The aim is to find the thickness of a film with (100) faces at which TiPt (Pmma) has a density of states near the Fermi level of 1.242 states/eV per atom to within 0.002 states/eV per atom. Each run is a PBE calculation in VASP. No settings other than 4.6, 6.9, 9.3 and 11.6 Å can be run.

The search begins at 4.6 Å, with a result of 1.554 states/eV per atom. Since the first run, at the extreme setting, came out too high, the search can only move in one direction. 6.9 Å comes next and gives 1.248 states/eV per atom.

The change was in the right direction but too small, so the next run is at 9.3 Å. It gives 1.243 states/eV per atom. With the result this close to 1.242 states/eV per atom, within the tolerance, no further runs are needed. The search took three runs.